This section looks for one among 9 crystals that contain lead with a Young's modulus of 85.1 GPa, within 3.0 GPa. Candidates are calculated one at a time with PET-MAD-S 1.6 in UPET 0.3.1.

For each candidate, the formation energy is already known from earlier calculations. The following table gives these values.

```
candidate	structure	formation energy (eV/atom)
Si2Ge4SnPb	Pm	0.1466
Si8Ge6Sn3Pb3	Pm	0.2099
MgCu2PbTe4	I-4	-0.3698
GePb5C4	Imm2	1.2504
Ca3PbF8	Pm-3m	-3.8323
BaPtPb	P-6m2	-0.7280
Pb2SbCl	P3m1	-0.4859
Si5GePb2	Cm	0.2722
Ge4SnPb3	P3m1	0.1911
```

Among crystals that contain lead, the formation energy and the Young's modulus mostly rise together. So a higher formation energy points to a higher Young's modulus. This guides the next choice. The first calculation is for GePb5C4. Its Young's modulus is 101.6 GPa. This is too high. So the next candidate should have a lower formation energy. It is Si8Ge6Sn3Pb3, with a formation energy of 0.2099 eV/atom. It gives 79.9 GPa. By a linear estimate, the target needs a formation energy of about 0.4592 eV/atom. Among the remaining crystals, Si5GePb2 is closest (0.2722 eV/atom). It gives 87.2 GPa. That matches the target. No further crystal needs to be checked.